In this part we want to find the strain along [100] under uniaxial stress at which the volume per atom of Li2ScTa (Pmm2) reaches 18.75 Å³, within 0.01 Å³. To answer this we ran calculations with PBEsol in GPAW. The runs were limited to -0.75, 0, +0.75 and +1.5 %, so no other settings were available to us.

The first run, at 0 %, gives 18.64 Å³. Since stretching a crystal usually gives it more volume and our value was too low, it made sense to try +0.75 % next. That run gave 18.70 Å³. A straight line through the last two runs reaches the target at about +1.38 %. The nearest setting we can use is +1.5 %, and it gives 18.75 Å³. This is close enough to 18.75 Å³, and we are done after three runs.